# Which share of Ge replaced by Sn gives GeC (R-3m) the wanted volume per atom

For GeC (R-3m), we vary the share of Ge replaced by Sn and calculate the volume per atom with PBE in GPAW until it meets 16.00 Å³, within 0.20 Å³. The search is limited to the settings 0, 25, 50, 75 and 100 %.

The first run, at 25 %, gives 13.75 Å³. This is too low, and one run does not show which way to move, so the second run goes to 50 %. It gives 14.73 Å³. The last two runs, joined by a straight line, point to roughly 82 %. At 75 %, the nearest available setting, the result is 15.90 Å³. This lies within the tolerance of the target, so the search ends here.

The table below lists all runs described above in the order in which they were made.

<table>
<tr><th>share replaced (%)</th><th>volume per atom (Å³)</th></tr>
<tr><td>25</td><td>13.75</td></tr>
<tr><td>50</td><td>14.73</td></tr>
<tr><td>75</td><td>15.90</td></tr>
</table>